**Tuning the density of InSbAsP (Pmm2) by biaxial strain in the (010) plane**

This section determines, by calculation with PBEsol in VASP 6.6.1, the biaxial strain in the (010) plane that gives InSbAsP (Pmm2) a density of 6.19 g/cm³ to within 0.01 g/cm³. At settings other than -1.5, -0.75, 0, +0.75 and +1.5 %, no runs could be done.

Starting at +0.75 %, one obtains 6.26 g/cm³.

The current result is too high, and stretching a crystal usually lowers its density. This fixes the side on which the next setting is chosen. At +1.5 % the calculation gives 6.20 g/cm³. This result is close enough to the target of 6.19 g/cm³, so the search stops here, after two runs in total.